Which pressure gives AlBAsN (R3m) the mean nearest-neighbour distance we want?

For AlBAsN (R3m), which pressure gives a mean nearest-neighbour distance of 1.7976 Å, within 0.0009 Å? I find out by running PET-OMat-S calculations in UPET. Keep in mind that the calculations cover just 0, 2, 4 and 6 GPa. Values in between were not computed.

My first run, at 0 GPa, gives 1.8038 Å. The value so far is too high. Since pressure usually brings the atoms closer together, I know which side to search on, and I try 2 GPa next. It gives 1.7977 Å. The result lies within the tolerance, so I am done after two runs.